This section searches for the biaxial strain in its plane at which PbO (single layer) has an effective hole mass of 1.46 mₑ, within 0.01 mₑ. The runs use LDA in GPAW 26.7.0. For the crystal structures, a prior relaxation with PBEsol was used. No values are stored for settings other than 0, +0.5, +1 and +1.5 %.

Starting at 0 % gives a value of 1.41 mₑ.

A first run at the edge of the range gave a value that was too low. Because settings remain on one side only, +0.5 % is tried next. It gives 1.46 mₑ. With the target of 1.46 mₑ met within the tolerance, the search ends.